We search 10 crystals of space group Pmmm for a maximum atomic spin moment of 0.686 μB, within 0.090 μB, calculating one candidate after another with LDA as implemented in SIESTA 5.4.2. We used crystal structures relaxed earlier with PBE. For reference, the following table lists the density of states near the Fermi level of each candidate, taken from earlier calculations.

```
candidate	DOS within 0.2 eV of the Fermi level (states/eV per atom)
CoCuPt2	0.97
CoNiPdPt	1.55
Fe2PdPt	0.70
MnCoPdPt	1.32
Fe3Ni3Si2	0.70
CoPdPtRu	1.68
CoNiPt2	1.22
Co2PdPt	1.31
Ni5Pt	1.74
Ni2CuIr	1.52
```

Earlier work on crystals of space group Pmmm suggests a helpful rule for them: where the density of states near the Fermi level is higher, the maximum atomic spin moment is mostly smaller. This guides the choice.

The search opens with Fe3Ni3Si2, and its maximum atomic spin moment is 2.112 μB. Since the result is above the target, the next candidate should have a higher density of states near the Fermi level. We pick CoNiPt2 (1.22 states/eV per atom), which gives 1.886 μB. That is too high, so we turn to a crystal with a higher density of states near the Fermi level: CoPdPtRu, whose density of states near the Fermi level is 1.68 states/eV per atom. It gives 1.559 μB. With the result above the target, we try Ni5Pt, whose density of states near the Fermi level of 1.74 states/eV per atom is higher. Its result is 0.673 μB. That makes it the crystal the search was after, and it ends after four runs.